**Biaxial strain in the (001) plane as a control on the volume per atom of Zn3Al2Ge3N8 (Cmm2)**

Which biaxial strain in the (001) plane gives Zn3Al2Ge3N8 (Cmm2) a volume per atom of 11.35 Å³, within 0.01 Å³, is the question here, and calculations with PBEsol in Quantum ESPRESSO settle it. We restrict the runs to 0, +0.75, +1.5 and +2.25 %, and no intermediate settings are computed.

At 0 %, the first calculation yields 11.29 Å³.

The current result is too low, and stretching a crystal usually gives it more volume. The next run therefore uses +0.75 % and yields 11.34 Å³.

With this result inside the tolerance, the search concludes.